At which biaxial strain in the (001) plane does the in-plane stress of HfTiW2O8 (Cmm2) come to 2.77 GPa, within 0.50 GPa? This is answered with PBE in VASP 6.6.1. Runs are available only at -1.5, -0.75, +0.75 and +1.5 %.

The first setting is +1.5 %. It gives 5.13 GPa. So far the value is too high. It is known that more stretching needs more tensile stress. The search therefore moves to -0.75 %, which gives -2.41 GPa. A straight line through the last two runs reaches the target at about +0.80 %. The nearest setting available is +0.75 %. It gives 2.53 GPa. This meets the target of 2.77 GPa within the tolerance. The search is complete.

For reference, the runs are listed below in the order in which they were made.

```
strain (%)  in-plane stress (GPa)
1.5                          5.13
-0.75                       -2.41
0.75                         2.53
```